Which of 13 crystals of space group P3m1 that contain selenium has a bulk modulus of 58 GPa, within 1 GPa? The bulk modulus is calculated with PBEsol in VASP, one candidate at a time. Each candidate's mean nearest-neighbour distance is known from earlier calculations and appears in the following table.

```
candidate,mean nearest-neighbour distance (Å)
MgCd2Te2Se,2.71
ZnCd3Te2Se2,2.64
Be3HgSe2S2,2.18
MgZn2Se3,2.47
Mg4TeSeS2,2.51
MgCd2SeS2,2.52
Cd3HgSe2S2,2.57
Zn2CdHgSe2S2,2.41
BeCd2Te2Se,2.57
CdHg2Te2Se,2.73
Mg2Cd2TeSe3,2.62
Be5CdSe6,2.25
Mg3Cd3Te5Se,2.74
```

Earlier results for crystals of space group P3m1 that contain selenium link mean nearest-neighbour distance and bulk modulus: where the mean nearest-neighbour distance is larger, the bulk modulus is mostly lower. This rule guides the search. The first calculation, for Zn2CdHgSe2S2, gives 62 GPa. That is too high, so a crystal with a larger mean nearest-neighbour distance comes next: MgZn2Se3, with 2.47 Å. It gives 58 GPa. This crystal meets the target within the tolerance, which ends the search.